This section determines which biaxial strain in the (001) plane brings the in-plane stress of Hf3NbO8 (Pm-3m) to 7.917 GPa within 2.000 GPa, using r2SCAN in VASP. Calculations are available only at -3, -1.5, +1.5 and +3 %.

A first calculation at +3 % yields 17.780 GPa.
So far the value is too high. It is known that more stretching needs more tensile stress. The next run accordingly used -1.5 % and obtained -10.080 GPa.
A linear estimate from the last two runs places the target near +1.4 %. The closest setting that can be used is +1.5 %, and it yields 9.281 GPa.
The value falls within the tolerance, which ends the search after three runs.